### Which of the crystals that contain manganese has the wanted band gap on the k-point mesh

The task is to find, among 11 crystals that contain manganese, one whose band gap on the k-point mesh is 3.6 eV within 0.1 eV. The band gap on the k-point mesh comes from PBE+U calculations in VASP 6.6.1, run for one candidate at a time. Zero stands for any gap under 0.1 eV. The formation energy of each candidate is already known from earlier calculations:

| candidate | structure | formation energy (eV/atom) |
|---|---|---|
| MnTlAg2F7 | Imma | -2.04 |
| MnPb2O3F | P4/nmm | -1.86 |
| RbKMnF4 | P4/mmm | -3.00 |
| Cs3VMn2O8 | P-3m1 | -1.83 |
| Mn3Tl2BiO8 | R-3m | -1.57 |
| MnZn2P2O9 | I4cm | -2.19 |
| Y2MnFeO6 | P2_1/c | -2.95 |
| Cs2Rb2Mn2O5 | C2/c | -1.67 |
| Mn2CdSiO5 | P4/nmm | -2.27 |
| Ti7Mn2Ag2O19 | C2/m | -2.79 |
| Cs2MnHgF6 | I4/mmm | -2.64 |

Among crystals that contain manganese, a higher formation energy has mostly gone with a smaller band gap on the k-point mesh in earlier results, so the next candidate is chosen accordingly.

1. The search begins with Y2MnFeO6, which gives 0.8 eV.
2. Too low. The next candidate is RbKMnF4, whose formation energy is lower at -3.00 eV/atom, and it gives 3.6 eV.

This is close enough to 3.6 eV, and the search ends here after two runs.